The aim is to find the pressure that brings the shortest interatomic distance of Re (hcp) to 2.704 Å within 0.006 Å. We calculate this with PBE in the unnamed plane-wave code. We compute this quantity only at -2, -1, 0, 3, 7, 15, 30, 50, 75 and 100 GPa.

We start at 0 GPa and obtain 2.755 Å. Because pressure usually brings the atoms closer together and the present value is too high, we choose 7 GPa as the next setting. It gives 2.739 Å.

A straight line through the last two runs reaches the target at about 22.3 GPa. The nearest available setting, 15 GPa, gives 2.720 Å. This moves toward the target without reaching it. A further step to 30 GPa gives 2.691 Å. Neither 15 GPa nor 30 GPa yields a result within the tolerance, although the target of 2.704 Å lies between them. We report 30 GPa as the closest, with 2.691 Å, and a straight line through both results meets the target at about 23.3 GPa.

The following table collects every run in the order we carried it out.

| pressure (GPa) | shortest distance (Å) |
|---|---|
| 0 | 2.755 |
| 7 | 2.739 |
| 15 | 2.720 |
| 30 | 2.691 |